The question here is which share of Ge replaced by Si brings the lattice parameter a of TiVGe2 (Pmm2) to 2.9509 Å within 0.0060 Å, and we address it with PBE in CP2K. Only the settings 0, 25, 50, 75 and 100 % were available for the calculations, and any answer must be drawn from them.

We begin at 50 %, which yields 2.8983 Å. Since the value is too low and one point gives no direction, we try 100 % next, which yields 2.8287 Å.

Reversing direction after the last step moved away from the target, a run at 25 % gives 2.9237 Å. A straight line through the last two runs reaches the target at about 4 %. The nearest available setting is 0 %, which gives 2.9543 Å. This lies within the tolerance, so the search ends here.